# Finding the pressure that gives Al2Co (Cmmm) a chosen lattice parameter c

The aim is to find the pressure at which Al2Co (Cmmm) has a lattice parameter c of 2.878 Å, within 0.004 Å. Method: r2SCAN in VASP. The available settings are 0, 5, 10 and 15 GPa, and no others can be run.

At 0 GPa the result is 2.929 Å. 5 GPa comes next, because pressure usually shortens the lattice parameters and the value so far is too high. It gives 2.901 Å. A linear estimate from the last two runs puts the target near 9.1 GPa. The closest setting, 10 GPa, gives 2.880 Å. Close enough to the target. Search finished after three runs.